Searching crystals of space group P4/mmm for a target longitudinal speed of sound

Which of 13 crystals of space group P4/mmm has a longitudinal speed of sound of 7.3 km/s, within 0.2 km/s? The longitudinal speed of sound is calculated for one candidate at a time with rev-vdW-DF2 in CP2K. Known beforehand is the mean atomic mass of every candidate:

| candidate | mean atomic mass (u) |
|---|---|
| HfTiN2 | 64 |
| HfTaGe2 | 126 |
| ZrTiC2 | 41 |
| K3BaSe2Cl | 64 |
| K3BaSe2Br | 70 |
| HfTaC2 | 96 |
| TiNbN2 | 42 |
| K3BaSe2I | 77 |
| ZrNbCN | 53 |
| Cd2TeSe | 108 |
| HfNbC2 | 74 |
| Pb2TeSe | 155 |
| HfNbCN | 74 |

Among crystals of space group P4/mmm, those with a higher mean atomic mass mostly have a lower longitudinal speed of sound. Earlier results show this. The search uses it. The first candidate is ZrTiC2. Its longitudinal speed of sound comes out at 8.9 km/s. The result is above the target, so a crystal with a higher mean atomic mass comes next. This is HfTiN2, with 64 u. Its result is 7.2 km/s. This crystal matches the target. The search ends after two runs.